At which strain along [0001] under uniaxial stress does the volume per atom of CdPbSeS (R3m) reach 25.26 Å³, within 0.02 Å³? This is answered here by calculations with MACE-MPA-0 in MACE. For this question, results exist at -2, -1, 0, +1 and +2 % only.

A first calculation at 0 % yields 25.19 Å³. Because stretching a crystal usually gives it more volume, a result that is too low tells us which side to search on. The next run uses +1 % and gives 25.27 Å³. This is within the tolerance, so the search ends here.